For ZnSn3O4 (Pmm2), the question is which biaxial strain in the (001) plane brings the density to 5.89 g/cm³ within 0.01 g/cm³. Calculations with PBE+D3(BJ) in SIESTA were used to find out. For this part of the report, the only settings that could be modelled were -2.25, -1.5, -0.75 and 0 %.

The search began with a run at 0 %, giving 5.72 g/cm³. It is known that stretching a crystal usually lowers its density. As the result up to this point was too low, this pointed towards -1.5 %, which gave 5.83 g/cm³. A linear estimate from the last two runs puts the target at roughly -2.32 %, so the next run was at -2.25 %, the closest setting available. It gives 5.90 g/cm³. This is within the tolerance, so the search ended here.